At which pressure does the lattice parameter c of Cd3Hg2Te5 (R3m) come to 56.5641 Å, within 0.0300 Å? We answer this with calculations using r2SCAN in VASP. The settings available for the runs were 0, 0.5, 1 and 1.5 GPa, and no others.

At 0 GPa, the first calculation gives 56.7769 Å. The value so far is too high. Since pressure usually shortens the lattice parameters, the next setting should lie on the side that corrects this, so we try 1 GPa, which gives 56.3271 Å.

Going by a straight line through the last two runs, the target lies at about 0.47 GPa. So the next run is at 0.5 GPa, the nearest possible setting, which gives 56.5452 Å. That is close enough to the target of 56.5641 Å, and the search stops after three runs.